Finding the pressure that gives Te3O4 (Pmmm) a chosen lattice parameter a

The question here is which pressure brings the lattice parameter a of Te3O4 (Pmmm) to 5.411 Å, with a tolerance of 0.008 Å. The runs were done with PBE+D3(BJ) in the unnamed code. Keep in mind that runs can be done only at 0, 2, 4, 6 and 8 GPa.

We start at 0 GPa and obtain 5.498 Å. The current result is too high. We know that pressure usually shortens the lattice parameters, so we move to 2 GPa, and the value there is 5.449 Å. From the last two runs, a linear estimate places the target at about 3.6 GPa. At 4 GPa, the nearest available setting, we obtain 5.408 Å. That is within the tolerance, which ends the search after three runs.